For Ba (Pm-3m), we look for the volume per atom at which the pressure comes to 1.0 GPa within 0.1 GPa. All runs use BLYP and are done in the unnamed plane-wave code. Runs can be done at 59.4, 67.5, 72.9 and 75.6 Å³, but not at any setting in between or beyond.

Our starting point is 72.9 Å³, which gives −0.3 GPa. The value we have is too low, and we know that a smaller volume means a higher pressure. That points us to 67.5 Å³. This run gives 0.0 GPa. That moved in the right direction without getting there, so we go on to 59.4 Å³ and get 1.0 GPa. This result is close enough, so no further runs are needed.